We want to know the pressure at which AlNi2Ag (F-43m) has a density of 8.24 g/cm³, to within 0.03 g/cm³. The runs below were done with PBEsol in GPAW. Calculations are available only at the following settings: 0, 3, 6 and 12 GPa.

We start at 12 GPa, which gives 8.77 g/cm³. Given that the value is too high and that pressure raises the density, the appropriate next setting is 3 GPa. It yields 8.39 g/cm³. Drawing a straight line through the last two results, we expect the target at about −0.6 GPa. The run at 0 GPa, the nearest setting we can use, gives 8.25 g/cm³. Since this is within the tolerance, the search is complete.